Among 15 crystals that contain germanium, a crystal is sought whose maximum atomic spin moment is 4.76 μB, within 0.20 μB. Each candidate is calculated in turn with PBE+U, using VASP.

Earlier calculations give the volume per atom of each candidate, listed below.

```
candidate             volume per atom (Å³)
Cr2Ge4Pb3O14 (P1)                    14.42
LiCoGe2O6 (C2/c)                     11.48
Gd3Hg4Ge (I4/mcm)                    25.37
Cs2CrGe3O9 (P-1)                     15.85
Gd2Ga2Ge5 (C2/m)                     21.03
CaMnGeO4 (Pnma)                      13.91
SrVGeO5 (C2/c)                       13.04
CaMn3Ge4O12 (Im-3)                   10.36
FeNi7Ge4O16 (P-1)                    11.08
Gd3Zn4Ge4 (Immm)                     19.90
Sr2CoGe2O7 (P-42_1m)                 15.36
Eu3Ir4Ge4 (I-43m)                    21.12
GdFe4Ge2 (Pnnm)                      15.05
Na4Eu2GeAs4 (Cc)                     27.30
Na2NiGeO4 (Pc)                       13.83
```

Within crystals that contain germanium, earlier data show that crystals with a larger volume per atom mostly also have a larger maximum atomic spin moment. This is used to direct the search.

Starting with FeNi7Ge4O16, the result is 3.74 μB. As the value is below the target, Na2NiGeO4 is tried next, having a larger volume per atom (13.83 Å³). It yields 1.80 μB. Contrary to expectation, the result for Na2NiGeO4 moved away from the target. This shows that the volume per atom alone is not decisive. The search proceeds. As the value is below the target, Gd2Ga2Ge5 is tried next, having a larger volume per atom (21.03 Å³). It yields 6.93 μB. The last two results, joined by a straight line, point to a volume per atom near 17.98 Å³. The closest remaining candidate, Gd3Zn4Ge4 (19.90 Å³), gives 6.97 μB. With Gd3Zn4Ge4, the value moved the wrong way, despite the guide. The volume per atom does not account for everything, and further candidates are calculated. Since the result is too high, GdFe4Ge2 is chosen next for its smaller volume per atom of 15.05 Å³. The result is 6.97 μB. Since the result is too high, CaMnGeO4 is chosen next for its smaller volume per atom of 13.91 Å³. The result is 4.63 μB. This lies within the tolerance of the target, and the crystal is the one looked for. The search ends after six runs.